# A search over share of Se replaced by Te for a given Debye temperature in MgSe (rock salt)

The aim here is a Debye temperature of 293 K for MgSe (rock salt), accurate to 4 K, and the setting to vary is the share of Se replaced by Te. All runs use PBEsol in VASP. We should keep in mind that runs can only be made at the following settings: 0, 16.7, 66.7, 83.3 and 100 %.

At 16.7 %, the starting point, the result is 367 K. We are too high, but one run does not show which direction lowers the value. A second run at 66.7 % gives 315 K. From a linear estimate based on the last two runs, the target should lie near 88 %. The run at 83.3 %, as close as the settings allow, gives 302 K. Treating the last two runs as lying on a straight line, the target falls at about 95 %. At 100 %, the nearest available setting, we find 291 K. With this the target of 293 K is reached within the tolerance, and the search ends after four runs.